## Search for the pressure that gives La2O3 (P-3m1) a target lattice parameter c

The question is at which pressure the lattice parameter c of La2O3 (P-3m1) reaches 5.76 Å, within 0.01 Å. Calculations with PBEsol in VASP 6.6.1 answer it. Only the settings 0, 3, 6 and 9 GPa are available for runs.

Run 1: 0 GPa. Result: 6.04 Å. The current value is too high. It is known that pressure usually shortens the lattice parameters. The next setting is chosen on that basis. The run uses 3 GPa. It gives 5.94 Å.

The last two results define a straight line. It meets the target near 8.4 GPa. The next run is at 9 GPa, the nearest available setting, and gives 5.76 Å. The tolerance is met. The search concludes with three runs in total.

The table that follows records each run of the procedure above in its order of execution.

| pressure (GPa) | c (Å) |
|---|---|
| 0 | 6.04 |
| 3 | 5.94 |
| 9 | 5.76 |